The task was to find which of 13 crystals that contain niobium had a maximum zone-centre phonon frequency without LO shift of 599.7 cm⁻¹, within 20.0 cm⁻¹. The maximum zone-centre phonon frequency without LO shift was calculated with PBE in CP2K for one candidate at a time. For each candidate, the mean nearest-neighbour distance was available from previous calculations. These values are listed here.

| candidate | structure | mean nearest-neighbour distance (Å) |
|---|---|---|
| NbMoGe4 | P4/mmm | 2.746 |
| NbO2 | P4_2/mnm | 2.036 |
| HfNbO4 | Cmmm | 2.065 |
| TiNbO4 | Cmmm | 2.005 |
| NbAs | NiAs type | 2.644 |
| Sr2NbSbO6 | P4/mmm | 2.235 |
| NbAs | I4_1md | 2.641 |
| NbAlFe2 | Heusler | 2.565 |
| NbNiMo2 | Heusler | 2.703 |
| NbWMo2Ge8 | Pmmm | 2.722 |
| NbRh3 | Cu3Au type | 2.758 |
| TaNbW2 | F-43m | 2.799 |
| NbPtSi | half-Heusler | 2.606 |

Previous results for crystals that contain niobium pointed to a lower maximum zone-centre phonon frequency without LO shift in those with a larger mean nearest-neighbour distance, and this served as the guide for the search.

1. The calculation for the first candidate, NbNiMo2, gave 225.7 cm⁻¹.
2. With the result too low, we chose Sr2NbSbO6, whose mean nearest-neighbour distance of 2.235 Å was smaller. Its calculation gave 645.0 cm⁻¹.
3. The result was above the target, and we moved to a larger mean nearest-neighbour distance with NbAlFe2 (2.565 Å), which gave 330.1 cm⁻¹.

The search ended without a match. From the results so far and the rule that guided the search, the wanted crystal was expected to have a mean nearest-neighbour distance between 2.235 Å and 2.565 Å, but none of the untried candidates fell in that range. The closest result was that of Sr2NbSbO6, at 645.0 cm⁻¹.